### Screening formation energies of crystals of four elements

Which of 8 crystals of four elements has a formation energy of -0.6413 eV/atom, within 0.0300 eV/atom? Candidates are calculated one at a time with r2SCAN in GPAW.

Earlier calculations already give the mean nearest-neighbour distance of every candidate, listed below.

| candidate | structure | mean nearest-neighbour distance (Å) |
|---|---|---|
| ZrTiSiGe | Pm | 2.584 |
| Hf2Ti2NbC5 | Imm2 | 2.216 |
| SrPt2BiP | I4mm | 2.669 |
| SnPb2SeS2 | I4/mmm | 2.962 |
| Ga2In2Te3Se | Fmm2 | 2.853 |
| InCdSbS | R3m | 2.624 |
| Na6B2Se5S | P1 | 2.347 |
| GaInSbAs | Pm | 2.578 |

Earlier results for crystals of four elements show that those with a larger mean nearest-neighbour distance mostly have a higher formation energy. This guides the choice among the candidates.

1. Starting with SnPb2SeS2, the result is -0.5856 eV/atom.
2. Too high. Next is Ga2In2Te3Se, which has a smaller mean nearest-neighbour distance (2.853 Å), giving -0.2987 eV/atom.
3. The result for Ga2In2Te3Se moved away from the target, against the rule of thumb, so mean nearest-neighbour distance is not all that counts. The search goes on. With the value too high, ZrTiSiGe comes next for its smaller mean nearest-neighbour distance of 2.584 Å, and it gives -0.8130 eV/atom.
4. The linear estimate from the last two results is a mean nearest-neighbour distance of about 2.674 Å. Of the crystals left, SrPt2BiP, at 2.669 Å, is nearest, and it gives -0.6616 eV/atom.

Close enough to -0.6413 eV/atom. This crystal is the one, found after four runs.